Films with (010) faces with a given minimum direct gap

Which of 10 films with (010) faces has a minimum direct gap of 1.49 eV, within 0.06 eV? The minimum direct gap is calculated with PBE in Quantum ESPRESSO, one candidate at a time.

The following values of mean nearest-neighbour distance come from earlier calculations on the candidates.

```
candidate       crystal structure    film  mean nearest-neighbour distance (Å)
MgZn2CdO4(010)                 Cm   6.8 Å                                1.959
AlInO3(010)                    Cc   9.2 Å                                1.811
SnPb2S3(010)               P2_1/m   6.3 Å                                2.625
MgZnO2(010)                  C2/m   6.1 Å                                2.006
GaInAsP(010)               Pmc2_1  21.5 Å                                2.472
Al2GaInP4(010)                 Cm   4.0 Å                                2.334
MgV2O6(010)                  C2/m   5.2 Å                                1.735
Ba2PdO3(010)                 Immm   4.1 Å                                2.202
Sc3Al2N5(010)                Immm   4.4 Å                                2.085
Al3As2P(010)                 Imm2  18.0 Å                                2.413
```

The candidates are films with (010) faces. Earlier results for films with (010) faces indicate that a larger mean nearest-neighbour distance mostly comes with a smaller minimum direct gap, and this guides which candidate is tried.

The search begins with Sc3Al2N5(010), whose minimum direct gap comes out at 1.11 eV. Below target, so a smaller mean nearest-neighbour distance is needed. MgZn2CdO4(010), at 1.959 Å, gives 1.47 eV. The value lies within the tolerance, so this crystal is the answer to the search.